# Required biaxial strain in the (11-20) plane for a given volume per atom of TaNb4N5 (P-6m2)

This memo records a search for the biaxial strain in the (11-20) plane at which TaNb4N5 (P-6m2) reaches a volume per atom of 10.81 Å³, give or take 0.04 Å³. All runs use PBEsol in VASP. My runs are limited to -2.4, -1.2, 0, +1.2 and +2.4 %.

The first run, at 0 %, gives 10.65 Å³. Status: the value is too low. From physics, stretching a crystal usually gives it more volume. I therefore ran +2.4 % next, which returned 11.03 Å³. A linear estimate from the last two points puts the target near +1.0 %. I ran the closest setting, +1.2 %, and got 10.83 Å³. This value is acceptable, and I stopped the search.